# A target formation energy among crystals of space group C2/m

Which of 11 crystals of space group C2/m has a formation energy of −1.84 eV/atom, within 0.07 eV/atom? We calculate the formation energy for one candidate at a time, with r2SCAN in VASP.

Earlier calculations give the mean nearest-neighbour distance of each candidate. The table lists them.

```
candidate    mean nearest-neighbour distance (Å)
Pb2SeS                                     3.018
TaPd5                                      2.731
Hf5TiN6                                    2.231
Co2NiPdSi8                                 2.301
AlGaS3                                     2.293
Mg6CdHgF16                                 1.997
Ge8Se5S3                                   2.743
Zr2HfN3                                    2.252
Li3In2CoO6                                 2.019
Zr5CN4                                     2.281
CdHg4Te3Se2                                2.896
```

The choice follows a trend from earlier results for crystals of space group C2/m: a larger mean nearest-neighbour distance mostly comes with a higher formation energy.

First we calculate Ge8Se5S3. We get −0.13 eV/atom.

We need a lower value, so we move to a smaller mean nearest-neighbour distance. Zr2HfN3 has 2.252 Å and gives −2.00 eV/atom.

A straight line through the two latest results points to a mean nearest-neighbour distance near 2.294 Å. The remaining candidate closest to this is AlGaS3 (2.293 Å). The calculation yields −1.00 eV/atom.

Too high. Zr5CN4 has a smaller mean nearest-neighbour distance, 2.281 Å. Its result is −1.84 eV/atom.

So this crystal is the one we want. The search ends.